I wanted to find the biaxial strain in the (0001) plane at which LuYO3 (P3m1) has an in-plane stress of 3.7 GPa (tolerance 0.9 GPa), so I ran GPAW 26.7.0 with PBE at several settings. I can't choose the setting freely. The runs can be done at -3, -1.5, +1.5 and +3 % and at no other values.

My first run, at -3 %, gave -9.4 GPa. The value so far was too low. Since more stretching needs more tensile stress, I knew which side to go to, and the next run at +1.5 % gave 4.0 GPa. This meets the target of 3.7 GPa within the tolerance, and I ended the search after two runs. Exactly 3.7 GPa should be reached near +1.40 %, interpolating between the results.